Worked exercise: searching crystals of space group P4/mmm for a given net spin moment per atom

Calculations with r2SCAN in the unnamed plane-wave code, one candidate at a time, are used to find which of 8 crystals of space group P4/mmm has a net spin moment per atom of 0.112 μB, within 0.020 μB. Before these calculations, the structures were relaxed with a different method, PBEsol. Before the search, we gather the density of states at the Fermi level of each candidate from earlier calculations into a table.

| candidate | DOS at the Fermi level (states/eV per atom) |
|---|---|
| VPb2AsO6 | 0.19 |
| Ba2FeHgS4 | 0.26 |
| Ta4CoRu | 0.63 |
| Ca2TiCrO6 | 0.33 |
| Mn4Co4CO | 0.49 |
| VPb2BiO6 | 0.06 |
| VPb2SbO6 | 0.26 |
| CoCu4Ru | 0.65 |

Among crystals of space group P4/mmm, a higher density of states at the Fermi level mostly goes with a larger net spin moment per atom, according to earlier results. This helps us choose the next candidate.

1. We start with Ba2FeHgS4. The calculation gives 0.406 μB.
2. This is too high, so we turn to a crystal with a lower density of states at the Fermi level: VPb2AsO6, with 0.19 states/eV per atom. It gives 0.121 μB.

That matches the target of 0.112 μB, and the search is complete.